For CuHClF (R3m), the biaxial strain in the (0001) plane that gives a volume per atom of 17.481 Å³ within 0.040 Å³ is determined with PET-MAD-S 1.6+D3(BJ), using UPET. Only the settings -1, 0, +1 and +2 % are available for runs.

The search is started at −1 %, where 16.679 Å³ is obtained. Because stretching a crystal usually gives it more volume, and the value so far is too low, the search was moved to 0 %. A value of 16.971 Å³ was found. A straight line through the last two runs reaches the target at about +1.7 %. The nearest available setting, +2 %, gives 17.483 Å³. This is within the tolerance, and the search ends after three runs.